Strain along [001] under uniaxial stress needed for a given volume per atom in Si7Ge8C (Cm)

The question here is at which strain along [001] under uniaxial stress the volume per atom of Si7Ge8C (Cm) reaches 19.31 Å³, within 0.01 Å³. It is answered with LDA calculations in GPAW. Calculations for this entry are available only at -2.4, -1.6, -0.8 and 0 %.

The search begins at -2.4 %, where the result is 19.22 Å³.

Given that stretching a crystal usually gives it more volume, a result that is too low calls for a move toward -1.6 %. The run there gives 19.30 Å³. With this the result falls inside the tolerance, so no further runs are needed.